# Search over strain along [010] under uniaxial stress for a chosen mean nearest-neighbour distance of BaTiO3 (Amm2)

The task is to find the strain along [010] under uniaxial stress at which the mean nearest-neighbour distance of BaTiO3 (Amm2) reaches 2.0614 Å, within 0.0010 Å. Each run is a PET-OMat-S calculation in UPET. Only the settings -1.5, 0, +1.5 and +3 % are supported for runs.

At 0 %, the first run yields 2.0686 Å. The result lies above the target. To find the direction, a second run at +3 % is needed, and it gives 2.0531 Å. A straight line through the last two runs reaches the target at about +1.4 %. The nearest available setting is +1.5 %, which gives 2.0610 Å. With this result inside the tolerance, the workflow finishes after three runs.